Screening crystals of space group R3m for a given density

Question: which of 10 crystals of space group R3m reaches a density of 6.109 g/cm³, within 0.060 g/cm³? Candidates are taken one by one and calculated with rev-vdW-DF2 in Quantum ESPRESSO. For every candidate the mean atomic mass is known in advance. It is given in the table below.

```json
[
  {"candidate": "Sn2Sb2Te5", "mean atomic mass (u)": 124.3},
  {"candidate": "SnBi2Te2Se2", "mean atomic mass (u)": 135.7},
  {"candidate": "NbSiC2", "mean atomic mass (u)": 36.3},
  {"candidate": "GeSb2Te4", "mean atomic mass (u)": 118.1},
  {"candidate": "SnAs2Te2Se2", "mean atomic mass (u)": 97.4},
  {"candidate": "GeSb2S4", "mean atomic mass (u)": 63.5},
  {"candidate": "Ge4SnSeS4", "mean atomic mass (u)": 61.6},
  {"candidate": "InBi3S6", "mean atomic mass (u)": 93.4},
  {"candidate": "GeSb2Se4", "mean atomic mass (u)": 90.3},
  {"candidate": "SiGe6C3", "mean atomic mass (u)": 50.0}
]
```

Among crystals of space group R3m, a higher mean atomic mass has mostly gone with a higher density in earlier results. The search uses this to pick candidates.

First calculated: GeSb2S4, giving 4.524 g/cm³. Below the target. Next is Sn2Sb2Te5, with a mean atomic mass of 124.3 u, which is higher. The calculation gives 6.206 g/cm³. A straight line through the last two results puts the target at a mean atomic mass of about 120.8 u. Of the crystals left, GeSb2Te4 comes nearest, at 118.1 u, and gives 6.289 g/cm³. The result for GeSb2Te4 moved away from the target, against the rule of thumb. So mean atomic mass alone does not settle it, and the search goes on. Since the value lies above the target, we take SnAs2Te2Se2, whose mean atomic mass is lower at 97.4 u. Its result is 6.083 g/cm³. The result is within the tolerance. This is the crystal we were searching for.